Biaxial strain in the (111) plane as a means of setting the phonon-limited electron mobility at 300 K in the strained plane of ZnS (zinc blende)

The question addressed here is what biaxial strain in the (111) plane gives ZnS (zinc blende) a phonon-limited electron mobility at 300 K in the strained plane of 452.5 cm²/(V s), within 1.0 cm²/(V s). It is answered by a sequence of r2SCAN calculations in VASP 6.6.1. Mobilities combine HSE06 bands (VASP) with GGA electron–phonon couplings (Quantum ESPRESSO). Calculations are available only at the following settings: -0.5, 0, +0.5 and +1 %.

The search begins at 0 %, where the result is 440.2 cm²/(V s). As the result falls short of the target and the direction of change is not yet known, a further run follows at +0.5 %, giving 436.0 cm²/(V s).

The last step moved the value away from the target, so the next run is made on the other side, at −0.5 %. It gives 452.5 cm²/(V s). This is close enough to the target of 452.5 cm²/(V s) to satisfy the tolerance. The search therefore ends, having required three runs.